Search across 9 crystals that contain scandium. Target band gap: 2.46 eV ± 0.20 eV. Each candidate is run with G0W0@PBEsol in VASP. Before this step, each structure was relaxed with PBEsol.

Known mean atomic mass for each candidate:

\begin{tabular}{lrr}
\hline
candidate & structure & mean atomic mass (u) \\
\hline
Sc2InN3 & P3m1 & 41 \\
Sc2SiGeO7 & Cm & 28 \\
ScAlN2 & R-3m & 25 \\
ScGaO3 & P6\_3/mmc & 33 \\
Sc2O3 & R-3c & 28 \\
ScPdSb & half-Heusler & 91 \\
Sc3GaN4 & Cmmm & 33 \\
ScAlGa2O6 & Cm & 31 \\
ScAl2InN4 & Pm & 34 \\
\hline
\end{tabular}

Earlier results for crystals that contain scandium show that a higher mean atomic mass mostly comes with a smaller band gap. This guides the choice of candidate.

ScGaO3 is run first and gives 3.56 eV.

The result is above target, so Sc2InN3, with a higher mean atomic mass of 41 u, is next. It gives 2.42 eV.

This crystal meets the target within tolerance. The search stops here.